Tuning the mean nearest-neighbour distance of Ti2Mo2Si3Ge (Pm) by biaxial strain in the (001) plane

This section determines, by PET-OMAD-S calculations in UPET 0.3.1, the biaxial strain in the (001) plane for which the mean nearest-neighbour distance of Ti2Mo2Si3Ge (Pm) is 2.5408 Å, within 0.0006 Å. The admissible settings for a run are limited to -1, -0.5, 0, +0.5 and +1 %.

The first run, at 0 %, gives 2.5455 Å. Since the value is too high and its dependence on the setting is not yet known, a further run is made at -1 %. It gives 2.5516 Å.

A linear estimate from the last two runs places the target near +0.77 %. The closest available setting is +1 %, which gives 2.5404 Å. This satisfies the tolerance. In total the search comprised three runs.